For FeNiPt (P3m1), which biaxial strain in the (11-20) plane brings the density to 13.06 g/cm³, within 0.02 g/cm³? We calculate it with MACE-MPA-0, using MACE 0.3.16. The settings we can actually compute are -0.8, 0, +0.8 and +1.6 %, and no others.

Starting from +1.6 %, we obtain 12.70 g/cm³. We are too low at the moment. We know that stretching a crystal usually lowers its density. That points to +0.8 %, which gives 12.83 g/cm³.

A linear estimate through the last two runs points to about -0.62 %. We run the nearest setting, -0.8 %, and obtain 13.06 g/cm³. That is within the tolerance, so the search stops here.